Which share of Ge replaced by Bi gives SiGe3 (C2/m) a lattice parameter c of 6.9977 Å? The tolerance is 0.0100 Å. Runs with PBEsol in GPAW settle this. Runs are available only at the following settings: 0, 4.17, 8.33 and 16.67 %.

Starting at 0 % gives a value of 6.8740 Å. The first setting tried was the outermost one available. The value it produced was too low. Only one direction is left open. The next run uses 4.17 % and returns 6.9535 Å. A straight line through the two latest points reaches the target at roughly 6.5 %. The setting 8.33 % comes closest. The run there gives 6.9912 Å. This lies within the tolerance, and the search ends.